The question is at which biaxial strain in the (0001) plane the band gap of Sb2S3 (R-3m) reaches 0.486 eV, within 0.010 eV. Calculations with r2SCAN+D3(BJ) in VASP answer it. Calculations are available only at -2.4, -1.2, 0, +1.2 and +2.4 %, so the answer must be chosen from these settings.

Starting at 0 % gives 0.543 eV.

With the value above the target and no slope available from one run, a second run is made at -2.4 %, giving 0.609 eV.

A straight line through the two latest results gives about +2.1 % for the target. The nearest available setting, +2.4 %, yields 0.363 eV.

Between 0 % and +2.4 % the value passes the target, so the search continues at +1.2 %, which gives 0.487 eV.

This agrees with the target of 0.486 eV within the tolerance, so the search ends after four runs.